A target density among crystals of four elements

Which of these 8 crystals of four elements reaches a density of 4.6 g/cm³, within 0.1 g/cm³? We find out by running PBEsol in GPAW on one candidate after another.

The table below gives the mean atomic mass of each candidate, which is known beforehand.

| candidate | mean atomic mass (u) |
|---|---|
| NaBiTeSe (P3m1) | 109.64 |
| GaCuTeS (I2_12_12_1) | 73.23 |
| LaGa2InS6 (P4/mmm) | 58.55 |
| MgZnHg2S4 (Pmm2) | 77.39 |
| CaTiB4C4 (P4/m) | 17.92 |
| Ca2ZrRuO6 (Fm-3m) | 36.84 |
| ZnAlPS (R3m) | 38.85 |
| TiPbSO2 (P4/mmm) | 63.83 |

Among crystals of four elements, a higher mean atomic mass mostly goes with a higher density, according to earlier results. That helps us pick the next candidate. First up is ZnAlPS, with a density of 3.3 g/cm³. The value is too low. Going to a higher mean atomic mass, the next candidate is TiPbSO2 at 63.83 u, giving 7.0 g/cm³. Above the target, so we choose LaGa2InS6, whose mean atomic mass of 58.55 u is lower, and obtain 4.6 g/cm³. This is the crystal we were looking for, found after three runs.